The aim is to find the pressure at which HfSnSe4 (P-4m2) attains a mean nearest-neighbour distance of 2.6769 Å, to within 0.0006 Å. Calculations with PET-OMat-S in UPET provide the answer. Runs are available at 0, 0.5, 1, 1.5 and 2 GPa and at no other settings.

At 0 GPa, the first calculation yields 2.6798 Å. The search now has a value that is too high. Because pressure usually brings the atoms closer together, it turns to 1 GPa, and this run produces 2.6743 Å. A linear estimate places the target at about 0.53 GPa. Taking the nearest available setting, 0.5 GPa, we obtain 2.6771 Å. With this result inside the tolerance, the search concludes.